**Selection of crystals that contain tellurium by effective hole mass**

Calculations with PBE in CP2K 2026.2 are used to search 11 crystals that contain tellurium for an effective hole mass of 5.667 mₑ, within 0.080 mₑ. One candidate is calculated at a time. Prior to these calculations, all structures were relaxed with LDA.

The following table summarises the band gap of the candidates, taken from earlier calculations.

| candidate | band gap (eV) |
|---|---|
| Zr3HfTe2S2O4 (P1) | 1.50 |
| Mg2CdHg2Te5 (I-4m2) | 0.66 |
| NaLiZn3Te4 (P-43m) | 1.16 |
| Tl2TeCl6 (Fm-3m) | 2.24 |
| KTlTeCl6 (F-43m) | 2.24 |
| Zn4CdTe5 (I-4m2) | 1.26 |
| Hf2TeSO2 (P2_1) | 1.87 |
| Na2Zn3Te4 (P-43m) | 1.05 |
| ZrHf3Te2S2O4 (P1) | 1.74 |
| Li2Zn3Te4 (P-43m) | 1.56 |
| CdHg5Te6 (C2) | 0.39 |

Previous results for crystals that contain tellurium suggest that a larger band gap is mostly accompanied by a larger effective hole mass. The next candidate is chosen on this basis.

The first candidate is CdHg5Te6, whose effective hole mass comes out as 0.871 mₑ. Since the result falls short of the target, the next candidate should have a larger band gap. This is Tl2TeCl6 (2.24 eV), which gives 5.697 mₑ. This crystal matches the target of 5.667 mₑ within the tolerance. The search ends after two runs.